**Determination of the biaxial strain in the (10-10) plane at which Zn2BeS3 (P3m1) attains a target minimum direct gap**

Target: a minimum direct gap of 2.3 eV (tolerance 0.1 eV) for Zn2BeS3 (P3m1), adjusted through the biaxial strain in the (10-10) plane. Method: PBEsol, GPAW. Calculations are available only at 0, +1, +2 and +3 %.

The search starts at 0 %, with a result of 2.7 eV. A value that is too high at the very end of the range leaves only the settings on one side to be tried, and the search accordingly moved to +1 %, where the result was 2.6 eV. The target has not yet been reached in this direction. A run further on, at +2 %, gives 2.5 eV. The last step went in the right direction but not far enough, so the next run was made further on, at +3 %. It gives 2.3 eV. The deviation from the target of 2.3 eV is within the tolerance, and the search ends after four runs.